Using Quantum ESPRESSO with PBE, 10 crystals of space group Cc are screened one at a time for a band gap of 1.05 eV, within 0.10 eV. Below are the candidates with their mean nearest-neighbour distance, obtained in earlier calculations.

| candidate | mean nearest-neighbour distance (Å) |
|---|---|
| Al2S3 | 2.2382 |
| YAlGaN3 | 1.9735 |
| Ga2S3 | 2.2728 |
| InHgAsS3 | 2.4298 |
| In4AsP3 | 2.5879 |
| BaSeS | 2.6040 |
| InP3O9 | 1.5745 |
| Ga3AsP2 | 2.3976 |
| HfGeN2O | 1.8431 |
| Hf2SiN4 | 1.8850 |

As earlier results for crystals of space group Cc show, a larger mean nearest-neighbour distance usually means a smaller band gap. Candidates are chosen with this in mind.

1. Starting with In4AsP3 gives a band gap of 0.21 eV.
2. Since the result falls short, Ga3AsP2 is chosen for its smaller mean nearest-neighbour distance of 2.3976 Å. Result: 1.09 eV.

Target of 1.05 eV met. This crystal is the one the search was after.